# Search over share of N replaced by C for a target lattice parameter a of HfN (rock salt)

The question addressed is at which share of N replaced by C the lattice parameter a of HfN (rock salt) reaches 3.2529 Å, within 0.0050 Å. This is answered by PET-OMat-S calculations in UPET 0.3.1. For this question, results can be obtained at 0, 33.3, 66.7 and 100 % only.

A first run was made at 100 %, giving 3.2844 Å. The first run used an extreme setting and gave too high a value. The search can therefore proceed in one direction only, and 33.3 % is selected next. The result is 3.2370 Å.

According to a straight line through the last two points, the target lies at about 56 %. A run at the nearest setting, 66.7 %, yielded 3.2637 Å. Neither 33.3 % nor 66.7 % gives a result within the tolerance, although the target of 3.2529 Å lies between their results and no setting exists between them. The setting 66.7 % comes closest, with 3.2637 Å. A linear estimate puts the target at about 53 %.